## Finding a target mean nearest-neighbour distance among crystals of space group Cmmm

Among 11 crystals of space group Cmmm, one with a mean nearest-neighbour distance of 2.01 Å (tolerance 0.04 Å) is wanted. Candidates are calculated singly with PET-MAD-S 1.6 in UPET 0.3.1.

The mean atomic mass of each candidate is already known:

```
candidate  mean atomic mass (u)
BaS2                         67
VGaO4                        31
TiNbO4                       34
AlIn3N4                      53
MgZnF4                       28
HfSnO4                       60
GaIn3Te4                    116
Ta2Nb2CN3                    75
Ga3Pt5                      148
Cs4Br3Cl                    101
Hf3MoN4                      86
```

The choice of candidate follows a trend seen in earlier results for crystals of space group Cmmm: a higher mean atomic mass mostly comes with a larger mean nearest-neighbour distance.

We start with Cs4Br3Cl. Its mean nearest-neighbour distance comes out as 3.67 Å. The result is above the target. We move to a lower mean atomic mass and try MgZnF4 (28 u), which gives 1.99 Å. This crystal meets the target of 2.01 Å within tolerance, so the search stops.